For ReW (Cmmm), the biaxial strain in the (100) plane is sought at which the density equals 20.729 g/cm³ to within 0.006 g/cm³. The calculations employ EAM and were run in LAMMPS 22 Jul 2025. It should be noted that results can be obtained only at -2, -1, 0, +1 and +2 %.

The initial run was made at -1 % and produced 20.864 g/cm³. The value obtained so far is too high. Since stretching a crystal usually lowers its density, the next run was made at +1 %, which gives 20.742 g/cm³. As the last step did not go far enough, though in the right direction, the next setting was +2 %. It produced 20.714 g/cm³. The search ends without a setting that satisfies the tolerance. The target of 20.729 g/cm³ falls between the results for the adjacent settings +1 % and +2 %, and both remain outside the tolerance. Of these, +1 % comes closest, giving 20.742 g/cm³. A straight line between the two results would reach the target at about +1.5 %.